A worked search through crystals that contain phosphorus for a given elastic constant C11

The question is which of 15 crystals that contain phosphorus has an elastic constant C11 of 305 GPa, within 10 GPa. It is answered by calculating the elastic constant C11 of the candidates one by one, with PBEsol in the unnamed plane-wave code. Earlier calculations have provided the formation energy of all candidates. They are collected in the following table.

| candidate | structure | formation energy (eV/atom) |
|---|---|---|
| Nb2P3 | P-6m2 | -0.787 |
| TaWMoP3 | R3 | -0.754 |
| Al2InAs2P | I-4m2 | -0.376 |
| Al5InP6 | P31m | -0.513 |
| Na2CuPS4 | I-4 | -0.704 |
| Al4SbAsP2 | I-42m | -0.390 |
| CuAg2PS4 | I-4 | -0.241 |
| In5As3P2 | R3m | -0.194 |
| TaNbP2 | P4/mmm | -0.603 |
| MgCu4P2 | P4_2/mnm | -0.260 |
| ZnPbP2 | I-42d | 0.020 |
| HfMoPC | P3m1 | -0.542 |
| Al6PN5 | P31m | -1.208 |
| Zr4P4C | I4/mmm | -0.531 |
| In4SbAs2P | R3m | -0.138 |

From earlier results it is known that, for crystals that contain phosphorus, the elastic constant C11 is mostly lower when the formation energy is higher. This rule, which is limited to crystals that contain phosphorus, is followed here.

The calculation is first made for MgCu4P2, giving 196 GPa. This result is too low, so a crystal with a lower formation energy is chosen next: TaNbP2, whose formation energy is -0.603 eV/atom. It gives 295 GPa. This result lies within the tolerance, and the search among the crystals is stopped here after two runs.